Finding the biaxial strain in the (0001) plane that gives Sb2TeSe2 (R3m) a chosen density

The question is which biaxial strain in the (0001) plane brings the density of Sb2TeSe2 (R3m) to 6.40 g/cm³, within 0.01 g/cm³. Runs with PBE+D3(BJ) in VASP are used to find it. The available runs cover the settings -1.5, 0, +1.5 and +3 %. No other setting can be run.

The initial setting is 0 %. It gives 6.31 g/cm³. The value obtained so far was too low. It is known that stretching a crystal usually lowers its density. The next run therefore used -1.5 %, on the side this points to. It gave 6.40 g/cm³. The target was 6.40 g/cm³, and this result lies within the tolerance. The search therefore ends.